At which biaxial strain in the (100) plane does RuSb2 (Pnnm) reach a volume per atom of 21.18 Å³, within 0.04 Å³? We determine this by PBEsol calculations with VASP. For this question, only the settings -1.5, -0.75, 0, +0.75 and +1.5 % are open to us in the runs.

We start at 0 % and obtain 21.00 Å³. Known from physics: stretching a crystal usually gives it more volume. With the current value too low, the search moves to +1.5 % and obtains 21.40 Å³.

The last two runs, joined by a straight line, point to roughly +0.68 %. At +0.75 %, the nearest setting available, the result is 21.20 Å³. That is close enough to the target, and no further run is needed.